Cu3AsS4 (P-43m): volume per atom controlled by biaxial strain in the (111) plane

We sought the biaxial strain in the (111) plane at which the volume per atom of Cu3AsS4 (P-43m) reaches 17.791 Å³ within 0.050 Å³, using PET-MAD-S 1.6 calculations in UPET 0.3.1. Calculations are available only at the following settings: -2, -1, 0, +1 and +2 %.

At 0 %, the calculation gives 18.195 Å³. It is known that stretching a crystal usually gives it more volume. As the value so far was too high, the search moved to −2 %, where the result was 17.758 Å³. The tolerance is thus satisfied, and the search terminates after two runs.